### Finding one of the crystals that contain lead with the wanted band gap

We set out to find which of 11 crystals that contain lead has a band gap of 2.0 eV, within 0.1 eV, calculating the band gap with LDA in GPAW 26.7.0 for one candidate at a time. Before these calculations, the crystal structures had been relaxed with r2SCAN.

The table below gives the mean atomic mass of each candidate, which was known before the search began.

```
candidate   structure  mean atomic mass (u)
Cd5PbSe3S3         Cm                 91.86
Sn2Pb3O7         Cmcm                 80.92
Pb4SeS3          C2/m                125.49
HfPbO3       P6_3/mmc                 86.74
GeSnPb3C3        Pmm2                106.12
GePb2C            R3m                124.76
ScTaPb2O6      P4/mmm                 73.63
Pb2TeSe          C2/m                155.24
SiSn3Pb2           Cm                133.10
CdPbS2          P-4m2                 95.93
BeSn2PbAs4        I-4                 94.17
```

Since earlier work on crystals that contain lead found that a higher mean atomic mass usually accompanies a smaller band gap, the candidates were chosen with this in mind.

We began with Pb4SeS3 and obtained a band gap of 0.3 eV. Since the value lay below the target, the next candidate was Sn2Pb3O7, which has a lower mean atomic mass of 80.92 u, and its calculation returned 2.0 eV. The search therefore stopped with this crystal as the one being looked for.